For HfB2 (P6/mmm), we look for the pressure at which the electron mean free path at 300 K comes to 53.94 nm, within 0.30 nm. Each run is a calculation with PBEsol in the unnamed plane-wave code. Calculations are available only at the following settings: 0, 2.5, 5, 7.5 and 10 GPa.

Our starting point is 0 GPa, which gives 49.19 nm. Since the first run already sat at one end of the range of settings and its value was too low, the remaining candidates all lie on one side of it. Of these, 2.5 GPa comes next, and it gives 50.76 nm. Taking the last two runs and joining them with a straight line, we expect the target at roughly 7.6 GPa. The closest available setting, 7.5 GPa, gives 53.84 nm. With this, the target of 53.94 nm is met within the tolerance, and the search is complete.